To find a crystal among 12 crystals that contain sodium with a minimum direct gap of 3.710 eV to within 0.100 eV, sequential PBE+D3(BJ) calculations were carried out in CP2K 2026.2. The calculations were carried out on structures relaxed with PBE.

The following table contains the mean atomic mass of all candidates, which was known in advance.

| candidate | mean atomic mass (u) |
|---|---|
| Na6MgO4 (P6_3mc) | 21 |
| Na7AgO4 (R-3m) | 28 |
| KNa7B4O10 (P1) | 18 |
| Na7LiB4O10 (P1) | 17 |
| NaAuCl2 (P3m1) | 73 |
| Na4AgCl5 (Immm) | 38 |
| Na3Li3Bi2 (P-6m2) | 63 |
| Na4CuAuP2 (C2/m) | 52 |
| Na2Ag2TeO (Cmm2) | 68 |
| Na7AgB4O10 (P1) | 21 |
| NaLiCu2O4 (P-1) | 28 |
| NaSbO3 (R-3) | 39 |

Earlier results for crystals that contain sodium showed that those with a higher mean atomic mass mostly had a smaller minimum direct gap. This trend guided the choice of candidates.

1. We began with NaAuCl2, which gave 0.255 eV.
2. The value lay below the target, and the search moved to a lower mean atomic mass. The candidate KNa7B4O10, with a mean atomic mass of 18 u, gave 3.676 eV.

This value fell within the tolerance, so the crystal was accepted and the search was concluded.